Finding the share of Ge replaced by Si that gives Ge5Sn3 (R3) a chosen density

r2SCAN calculations in VASP are used to find the share of Ge replaced by Si at which the density of Ge5Sn3 (R3) equals 5.71 g/cm³ to within 0.07 g/cm³. Runs are available at 0, 20, 60, 80 and 100 % and at no other settings.

The first run, at 0 %, gives 5.98 g/cm³.

With the first run at a limit of the range and its value too high, the remaining choices all lie on one side. The run at 20 % yields 5.69 g/cm³.

That is within the tolerance, and the search stops here, after two runs in total.